Screening films that contain carbon for a target minimum direct gap

The workflow calculates the minimum direct gap of 10 films that contain carbon, one at a time. It stops when a result lies within 0.20 eV of 6.50 eV. The calculations use r2SCAN in the unnamed plane-wave code.

For each candidate, the mean nearest-neighbour distance is already known from earlier calculations. The table shows these values.

\begin{tabular}{lrrr}
\hline
candidate & crystal structure & film & mean nearest-neighbour distance (Å) \\
\hline
Al8SiSnC4(11-20) & – & 7 Å, Sn at the surface & 2.042 \\
Ga2CO(11-20) & R3m & 8.2 Å & 1.900 \\
Si3Ge2SnC2(11-20) & P3m1 & 9.0 Å & 2.081 \\
CsCN(010) & Amm2 & 11.5 Å & 1.869 \\
Hf2CN4(11-20) & P-3m1 & 7.0 Å & 1.687 \\
CO2(001) & P4\_12\_12 & 9.9 Å & 1.330 \\
SiC(100) & C2/m & 14.9 Å & 1.732 \\
Zr2TaSiC4(11-20) & P3m1 & 6.8 Å & 1.995 \\
Ge2Sn3C(11-20) & P3m1 & 4.1 Å & 2.352 \\
Na5LiC6(010) & Imm2 & 18.2 Å & 1.882 \\
\hline
\end{tabular}

Earlier results cover films that contain carbon. They show that a larger mean nearest-neighbour distance mostly comes with a smaller minimum direct gap. The workflow uses this to pick candidates. The search begins with SiC(100), which gives a minimum direct gap of 1.04 eV. The value falls short of the target. A crystal with a smaller mean nearest-neighbour distance is chosen next: CO2(001), at 1.330 Å. It gives 6.44 eV. This is the crystal the search was looking for. It was found after two runs.